The aim of this series of runs is to find the pressure at which the Debye temperature of BeTe (zinc blende) reaches 346 K, within 1 K. Each run is an LDA calculation in Quantum ESPRESSO. Runs can be carried out at 0, 2, 4 and 6 GPa and at no other settings.

The first run, at 0 GPa, gives 340 K.

The search began at one end of the settings, where the result turned out too low. Only one direction was left open after that, and the following run, at 2 GPa, gave 346 K.

As this lies within the tolerance of the target, the search ended at this point.